The question was at which biaxial strain in its plane the band gap of Al6Se5S (single layer) would come to 2.74 eV, with a tolerance of 0.01 eV. Calculations with HSEsol in VASP 6.6.1 were used to answer it. Before these calculations, the structures were relaxed with PBEsol. Runs were limited to 0, +0.5, +1 and +2 %, and the answer was sought among these settings only.

At +0.5 %, the first calculation gave 2.71 eV. Because the value was too low and one run could not tell the direction, the next run was placed at 0 %. It gave 2.74 eV. This met the requirement, and no further runs were made.